Finding a crystal with a set surface energy among films with (100) faces

Among 9 films with (100) faces, one with a surface energy of 1.1 J/m² is sought. The tolerance is 0.1 J/m². Candidates are calculated one after another with PBEsol+D3(BJ) in SIESTA 5.4.2.

For each candidate, the mean nearest-neighbour distance is already known from previous calculations. The table collects these values.

| candidate | crystal structure | film | mean nearest-neighbour distance (Å) |
|---|---|---|---|
| ZnO(100) | P4_2/mnm | 5.5 Å | 1.87 |
| Cd2TeSe(100) | Pmn2_1 | 8.9 Å | 2.65 |
| In2PBr(100) | Pmn2_1 | 6.2 Å | 2.72 |
| Si3GeO8(100) | Cmmm | 9.1 Å | 1.75 |
| ZnHgF4(100) | Cmmm | 3.5 Å | 2.11 |
| SbO2(100) | C2/c | 8.7 Å | 2.03 |
| AlIn2Sb3(100) | I-4m2 | 4.6 Å | 2.72 |
| Zn3SeS2(100) | Imm2 | 9.6 Å | 2.31 |
| ZnCdO2(100) | Pmn2_1 | 5.1 Å | 1.99 |

The choice of candidates is guided by earlier results. For films with (100) faces, those with a larger mean nearest-neighbour distance mostly have a lower surface energy.

The search starts with AlIn2Sb3(100). The result is 0.7 J/m².

The target is higher than this. A smaller mean nearest-neighbour distance is needed. Zn3SeS2(100), with 2.31 Å, yields 0.8 J/m².

The result is too low. So the search turns to a smaller mean nearest-neighbour distance. The choice is ZnHgF4(100), at 2.11 Å. Its result is 0.8 J/m².

This is below the target. The next crystal is ZnO(100), whose mean nearest-neighbour distance of 1.87 Å is smaller. It gives 1.1 J/m².

The target of 1.1 J/m² is reached within the tolerance. This crystal is the answer, found after four runs.